### Finding the biaxial strain in the (001) plane that gives CsSnBrCl2 (P4/mmm) its target band gap

The question for CsSnBrCl2 (P4/mmm) is at which biaxial strain in the (001) plane its band gap reaches 0.56 eV, within 0.02 eV. We answer it with WC calculations in PySCF. The geometries were taken as relaxed with r2SCAN, a different method from the one used for these results. We can run the calculations at 0, +1, +2 and +3 % and at no other settings.

At 0 %, the first result is 0.41 eV. Run one was already at the end of the range, and the value was too low. That leaves one direction to go, so the next run used +1 %. Result: 0.55 eV. That is inside the tolerance, so the search stops here after two runs.